## How the thickness of a film with (001) faces is chosen to give ScN (rock salt) a wanted mean nearest-neighbour distance

The task is to find the thickness of a film with (001) faces at which ScN (rock salt) has a mean nearest-neighbour distance of 2.208 Å, within 0.003 Å. For this, calculations are made with PET-MAD-S 1.6+D3(BJ) in UPET 0.3.1. Calculations can be run only at the following settings: 4.5, 9, 13.5 and 18 Å.

The first run is made at 13.5 Å, and a value of 2.201 Å is obtained.

The result is too low, but with only one run it is not known which way the setting should be changed. A second run is therefore made at 9 Å, and 2.186 Å is obtained.

The last step was in the wrong direction. For this reason the next calculation is made at 18 Å, on the other side, and 2.208 Å is found.

The difference from the target, 2.208 Å, is now within the tolerance, so the search can be ended.